The thickness of a film with (010) faces is sought at which CsGeBr2Cl (Cm) has a band gap of 4.3 eV (tolerance 0.1 eV). Runs are done with HSE06@PBE in GPAW. Relaxation of the structures had been done separately with r2SCAN. No settings other than 4, 8, 12 and 16 Å can be run.

Run 1 at 16 Å: 3.0 eV. Setting 8 Å was chosen next. The first run, at the end of the available range, had given a value below the target, which leaves only settings on one side. The run with 8 Å gives 4.0 eV.

The change was in the right direction but too small, so 4 Å is run next and gives 4.3 eV. This agrees with the target within tolerance, which ends the search.

The table below lists all runs described above, in the order in which they were made.

```
thickness (Å)  band gap (eV)
16                       3.0
8                        4.0
4                        4.3
```